Calculations with PBEsol in the unnamed plane-wave code serve to establish the isotropic strain at which WTe2 (Fm-3m) attains a shortest interatomic distance of 2.81 Å, within 0.01 Å. The available runs are restricted to the settings -1.29, 0, +0.91 and +2.18 %.

Starting at 0 %, the calculation returns 2.85 Å.
The last value was too high. Because stretching the lattice lengthens the bonds, the search continued at -1.29 %, where the value is 2.81 Å.
This meets the target: at -1.29 %, the result is 2.81 Å.